### Finding the right strain along [010] under uniaxial stress for a chosen Fermi velocity in TiAl2Cu (Imm2)

We want the strain along [010] under uniaxial stress at which TiAl2Cu (Imm2) has a Fermi velocity of 3.414 ×10⁵ m/s, to within 0.009 ×10⁵ m/s, and we find it with PBE calculations in Quantum ESPRESSO 7.5. Results can be obtained for 0, +1.5, +3 and +4.5 % and nothing in between.

The first run, at 0 %, gives 3.288 ×10⁵ m/s.

The opening run sat at one end of the range of settings, and its value was too low. With only one direction left to explore, we move to +3 %, which produces 3.415 ×10⁵ m/s.

With this result inside the tolerance, the search is complete after two runs.